### Which of the crystals that contain molybdenum has the wanted Young's modulus

Among 14 crystals that contain molybdenum, one is sought whose Young's modulus lies within 10.00 GPa of 318.80 GPa. Candidates are calculated one after the other, using PET-MAD-S 1.6 in UPET. Below is the formation energy for every candidate. These values were calculated earlier.

| candidate | structure | formation energy (eV/atom) |
|---|---|---|
| Ti3Mo5 | C2/m | −0.124 |
| TaMo2CN2 | P3m1 | −0.589 |
| MoGeC2 | R3m | 0.534 |
| HfMoC2 | P4/mmm | −0.494 |
| WMo7 | P2/m | 0.001 |
| HfTiMo2N4 | P2/m | −1.114 |
| MoPb2 | P6_222 | 0.735 |
| Al10WMo | P312 | −0.218 |
| W2MoN3 | P-6m2 | −0.281 |
| NbV2Mo2C5 | I4/mmm | −0.305 |
| HfMo3N4 | P-6m2 | −0.673 |
| HfWMoC2 | R3m | −0.289 |
| Ti2IrMoSi4 | Pm | −0.536 |
| NbMo3N4 | C2/m | −0.681 |

The choice is guided by earlier results for crystals that contain molybdenum. In these, a higher formation energy mostly comes with a lower Young's modulus.

1. Starting with NbV2Mo2C5 gives 351.40 GPa.
2. Too high. Ti3Mo5 is chosen next for its higher formation energy of −0.124 eV/atom. The result is 159.33 GPa.
3. The last two points, joined by a straight line, reach the target near a formation energy of −0.274 eV/atom. W2MoN3 is the nearest candidate left (−0.281 eV/atom). It gives 319.84 GPa.

That is close enough to 318.80 GPa. This crystal is the one looked for.